Selecting from crystals that contain indium by mean nearest-neighbour distance

Calculations with PET-OMat-S in UPET 0.3.1 are used to find which of 14 crystals that contain indium has a mean nearest-neighbour distance of 2.441 Å. Candidates are taken one by one, and a deviation of up to 0.030 Å is accepted.

The known mean atomic masses of the candidates are listed below.

| candidate | structure | mean atomic mass (u) |
|---|---|---|
| In5Bi2Sb3 | R3m | 136 |
| In7As5P2 | R3m | 89 |
| InNi2Cu | P-6m2 | 74 |
| Ga3InSb4 | P-4m2 | 101 |
| Sc2InN3 | P3m1 | 41 |
| Al2In5Sb2N5 | R3m | 67 |
| GaIn4N5 | R3m | 60 |
| Ba6In5N | R-3c | 118 |
| GaIn3Sb3N | Pm | 99 |
| YSc2InN4 | I4/mmm | 44 |
| In5Sb3As2 | R3m | 109 |
| AlInP2 | F-43m | 51 |
| In2HgTe4 | I-42m | 134 |
| InNi2BiSb2 | R3m | 114 |

Previous results for crystals that contain indium suggest a link: a higher mean atomic mass mostly comes with a larger mean nearest-neighbour distance. The choice of candidates follows this.

The first candidate is GaIn4N5. Its mean nearest-neighbour distance comes out as 2.116 Å. The result is below the target. A crystal with a higher mean atomic mass is next, GaIn3Sb3N at 99 u, and it gives 2.451 Å. This crystal meets the target, which ends the search after two runs.